**A search among crystals that contain gold for a prescribed elastic constant C13**

Objective: one of 14 crystals that contain gold with an elastic constant C13 of 36.7 GPa, to within 3.0 GPa. Method: PET-OMat-S in UPET, one candidate per run.

The volume per atom of the candidates, known from previous calculations, is listed below.

| candidate | structure | volume per atom (Å³) |
|---|---|---|
| InAuSb2 | P3m1 | 33.07 |
| AlNi6Au | P4/mmm | 11.90 |
| YAuS2 | P3m1 | 24.66 |
| Ag2AuSb | P3m1 | 20.34 |
| Zn2AuRe | P4/mmm | 15.29 |
| In2Ag3Au3 | P-6m2 | 18.90 |
| AgAuSn2 | P3m1 | 24.02 |
| AlAuS2 | P6_3/mmc | 19.89 |
| K5AuSb2 | R-3m | 37.99 |
| AgAuPb6 | R-3m | 28.50 |
| CoAuSn2 | P-3m1 | 19.87 |
| In2NiAgAu | P3m1 | 19.58 |
| In8Co2AgAu | P422 | 20.83 |
| AuPd5Sn6 | P-3m1 | 21.17 |

For crystals that contain gold, a lower elastic constant C13 is mostly found together with a larger volume per atom, according to earlier results. Candidates are chosen accordingly. The first candidate, K5AuSb2, gives an elastic constant C13 of 4.2 GPa. The result is too low. Next is a crystal with a smaller volume per atom: InAuSb2, with 33.07 Å³. It gives 36.1 GPa. This crystal is therefore identified as the one sought, and no further candidates are examined.